Task: among 9 crystals that contain indium, find one with a volume per atom of 15.577 Å³, within 0.400 Å³. Each candidate is calculated in turn with PBEsol in Quantum ESPRESSO.

For every candidate, the mean atomic mass is already available:

| candidate | mean atomic mass (u) |
|---|---|
| In3NiPd (P3m1) | 101.91 |
| Ga2In2AsP3 (R3m) | 67.12 |
| InAg (Cmmm) | 111.34 |
| AlInGeSnO6 (R3) | 42.91 |
| InCdAsS (R3m) | 83.55 |
| Al3InSbN3 (Pm) | 44.94 |
| In4Au3Sn2 (P-3m1) | 143.07 |
| Al3In (Cu3Au type) | 48.94 |
| Y2InCu3O6 (C2/m) | 48.27 |

Earlier results for crystals that contain indium help here. In these, the volume per atom is mostly larger when the mean atomic mass is higher.

InAg is calculated first. Its volume per atom is 20.037 Å³.

This is too high, so we need a lower mean atomic mass. InCdAsS has 83.55 u. Its result is 26.513 Å³.

This is further from the target, not closer. So the mean atomic mass is not the only factor. We go on with the search after InCdAsS. To bring the value down, the next choice has a lower mean atomic mass: Al3InSbN3, at 44.94 u, giving 15.855 Å³.

This crystal matches the target. The search ends.